Calculations with MACE-MPA-0 in MACE 0.3.16 were run on one candidate at a time to find which of 9 crystals of space group P4/mmm that contain nitrogen had an elastic constant C44 of 117.2 GPa, within 4.0 GPa.

For each candidate, formation energy was available from earlier calculations and is shown here.

\begin{tabular}{lr}
\hline
candidate & formation energy (eV/atom) \\
\hline
ScAlN2 & -1.429 \\
Zr2CN & -1.375 \\
Mn6Zn2BN & -0.151 \\
YScN2 & -1.765 \\
MnFe3N & -0.101 \\
Mn6PtRuN2 & -0.303 \\
ZrHfN2 & -1.777 \\
ZrVN2 & -1.297 \\
Zn2Fe6BN & -0.065 \\
\hline
\end{tabular}

For crystals of space group P4/mmm that contain nitrogen, earlier results indicated that elastic constant C44 mostly fell as formation energy rose, with a higher formation energy giving a lower elastic constant C44. Candidates were chosen accordingly. The first calculation, for Zr2CN, gave 162.8 GPa. The result was above the target, so the next candidate had a higher formation energy. This was Mn6PtRuN2 (-0.303 eV/atom), which gave 114.5 GPa. This crystal met the tolerance, and the search ended with it. In total, two runs were made.